Goal: the biaxial strain in its plane where GeSe (single layer)'s ionisation energy comes to 4.803 eV, within 0.040 eV. Calculations are done with PBEsol in Quantum ESPRESSO 7.5. The choice of setting is limited to -1.5, 0, +1.5 and +3 %.

At 0 %, the first run gives 4.319 eV. Too low, and one run gives no direction. A second run follows at +3 %. It gives 4.782 eV. That is close enough. The search took two runs.